The aim is the biaxial strain in the (001) plane that brings the in-plane stress of WMoO6 (Amm2) to 3.203 GPa, within 0.600 GPa. Calculations with r2SCAN in the unnamed plane-wave code answer this. The accessible settings are limited to -2, -1, +1 and +2 %.

Starting at -1 %, the result is -2.867 GPa. The current value is too low, and more stretching needs more tensile stress. Accordingly, +2 % is tried next and yields 5.655 GPa. From a straight line through the last two results, the target lies at about +1.1 %. We run at +1 %, the nearest setting available, and obtain 2.833 GPa. The target of 3.203 GPa is thus met within tolerance, after three runs.